We have 10 sheets that contain hafnium and want one whose ionisation energy is 5.5 eV, give or take 0.1 eV. The ionisation energy is calculated with VASP at the r2SCAN level, one crystal at a time. Before these calculations, the crystal structures were relaxed with a different method, PBE. Before we begin, it helps to look at the band gap of each candidate, known from earlier calculations.

```
candidate   band gap (eV)
Hf3TeSe4S             0.8
Hf6TeSe10S            0.8
ZrHfTeSeS2            0.3
HfBrN                 2.5
HfTiSe3S              0.2
ZrHfTiS6              1.1
Hf3Se5S               1.0
Hf2Se3S               1.1
Hf2SeS3               1.3
Hf3TeSeS4             1.1
```

A helpful pattern from earlier results on sheets that contain hafnium is that a larger band gap usually comes with a higher ionisation energy. We follow it when choosing. Our first calculation is for Hf6TeSe10S, and it gives 5.8 eV. That is too high, so we pick a crystal with a smaller band gap: ZrHfTeSeS2, whose band gap is 0.3 eV. It gives 5.5 eV. That falls within the tolerance, so the search among the crystals is complete.